Which of 11 films with (11-20) faces has an ionisation energy of 6.026 eV, within 0.050 eV? We calculate the ionisation energy one candidate at a time with PBEsol in the unnamed code. From earlier calculations we already know the band gap of every candidate. The table collects these values.

```
candidate	crystal structure	film	band gap (eV)
MgZnHgTe3(11-20)	P3m1	9.0 Å	1.421
ZnTe(11-20)	P6_422	9.2 Å	0.491
MgO(11-20)	P6_3/mmc	7.0 Å	3.045
AlInSbP(11-20)	R3m	4.2 Å	1.643
MgZnSe2(11-20)	–	8 Å, Se at the surface	2.263
AlBN2(11-20)	R3m	8.5 Å	2.414
ZnSe(11-20)	wurtzite	4.0 Å	2.763
Ga4SbAsP2(11-20)	R3m	10.0 Å	0.575
Mg2CdHgTe4(11-20)	P3m1	4.6 Å	2.256
In2AsN(11-20)	P3m1	7.7 Å	0.391
GaAgBrN(11-20)	R3m	10.0 Å	0.699
```

For films with (11-20) faces, earlier results link a larger band gap mostly to a higher ionisation energy. We pick candidates with this in mind. First we compute MgZnHgTe3(11-20) and find an ionisation energy of 5.292 eV. Since the value is too low, we choose ZnSe(11-20), with a larger band gap of 2.763 eV, and obtain 6.011 eV. That matches the target 6.026 eV within the tolerance, and the search stops at this crystal after two runs.